Finding a crystal with a set maximum zone-centre phonon frequency without LO shift among crystals of space group P3m1 that contain sulfur

Of 16 crystals of space group P3m1 that contain sulfur, we looked for one with a maximum zone-centre phonon frequency without LO shift of 336.30 cm⁻¹ to within 10.00 cm⁻¹, calculating the maximum zone-centre phonon frequency without LO shift with PET-MAD-S 1.6 in UPET for one candidate at a time.

The bulk modulus of each candidate was known from earlier calculations:

| candidate | bulk modulus (GPa) |
|---|---|
| MgCd3Se2S2 | 53.8 |
| SnPb2TeS2 | 49.2 |
| CdHg2Te2S | 42.9 |
| LiAlS2 | 43.4 |
| Zn4Te2SeS | 55.4 |
| Mg5Hg3SeS7 | 55.0 |
| CdHgTeS | 46.2 |
| ZnBeS2 | 83.5 |
| Cd6TeSe3S2 | 49.3 |
| MgHg7Se2S6 | 52.2 |
| CuSbS2 | 71.7 |
| Cd6Te2SeS3 | 48.9 |
| MgZn2SeS2 | 64.1 |
| Pb3TeSeS | 46.8 |
| Cd2HgTeS2 | 47.4 |
| Zn3TeSeS | 58.9 |

Earlier results for crystals of space group P3m1 that contain sulfur showed that those with a higher bulk modulus mostly had a higher maximum zone-centre phonon frequency without LO shift, and this guided the choice. First, Cd6TeSe3S2 was calculated and gave 283.21 cm⁻¹. The result was below the target, so Mg5Hg3SeS7 came next, at a higher bulk modulus of 55.0 GPa. It gave 390.21 cm⁻¹. Following a straight line through the last two points to a bulk modulus of about 52.1 GPa, we chose MgHg7Se2S6 (52.2 GPa). The result was 350.29 cm⁻¹. The search ended without a match. Going by the results so far and the rule that guided the search, the wanted crystal should have had a bulk modulus between 49.3 GPa and 52.2 GPa, but none of the untried candidates fell in that range. The closest result was that of MgHg7Se2S6, at 350.29 cm⁻¹.